Among 14 point defects in crystals that contain tungsten, the search is for a crystal with a change in volume per atom of 1.427 %, allowing 0.100 %. Each candidate's change in volume per atom is computed in turn with rev-vdW-DF2 in VASP.

The following table gives the distance to the site's neighbours for every candidate, taken from earlier calculations.

\begin{tabular}{lrrr}
\hline
candidate & crystal structure & defect & mean distance to neighbours (Å) \\
\hline
W4Se5S3 & Pm & 25\% Ta & 2.518 \\
W3MoSe4S4 & Pm & P-doped, cell of 24 atoms & 2.422 \\
W4Te7Se & P3m1 & Fe-doped, cell of 36 atoms & 2.569 \\
TiWSe4 & P-6m2 & Nb-doped, cell of 24 atoms & 2.596 \\
NbWTeSe3 & P3m1 & As-doped, −1\% biaxial strain in the (0001) plane, cell of 24 atoms & 2.537 \\
WMo3S8 & Pmm2 & Br-doped, cell of 24 atoms & 2.646 \\
ZrWSeS3 & P3m1 & Fe-doped, cell of 24 atoms & 2.399 \\
W4TeSe6S & P3m1 & I-doped, cell of 48 atoms & 2.769 \\
TaWSe2S2 & P3m1 & Cl-doped, cell of 24 atoms & 2.507 \\
W3MoTe8 & P-6m2 & V-doped, cell of 36 atoms & 2.695 \\
W4Te2Se3S3 & P3m1 & Cl-doped, cell of 36 atoms & 2.486 \\
NbWSe2S2 & P-6m2 & 25\% Cl & 2.523 \\
W2Mo2Te3Se5 & P3m1 & Cl-doped, cell of 36 atoms & 2.556 \\
WAsI & Pm & 12.5\% Nb & 2.836 \\
\hline
\end{tabular}

Earlier results for point defects in crystals that contain tungsten show that those with a larger distance to the site's neighbours mostly also have a larger change in volume per atom, and this guides the choice among the candidates.

The search starts with Br-doped WMo3S8, which gives 1.231 %. Since the value is too low, the next candidate should have a larger distance to the site's neighbours. V-doped W3MoTe8, with 2.695 Å, gives -0.307 %. Here the rule of thumb fails: V-doped W3MoTe8 moves the result away from the target, showing that the distance to the site's neighbours does not tell the whole story. The search carries on. With the value below the target, WAsI with 12.5% Nb is chosen for its larger distance to the site's neighbours of 2.836 Å. Its result is 1.461 %. With this value close to 1.427 %, the search has found its crystal after three runs.